Search over biaxial strain in its plane for WMoO6 (single layer). Target minimum direct gap: 2.586 eV within 0.020 eV. Each run is a PBE calculation in GPAW. The available settings are 0, +1.5, +3 and +4.5 %. No others can be run.

First setting 0 %. The value comes out as 2.408 eV.

An extreme setting was used for the first run. The value it gave was too low. The search can only move one way from there. +3 % came next. It gave 2.747 eV.

The last two points on a straight line give about +1.6 % for the target. The run goes to +1.5 %, the nearest option, and gives 2.596 eV.

The target was 2.586 eV. This result is within the tolerance. No further runs are needed.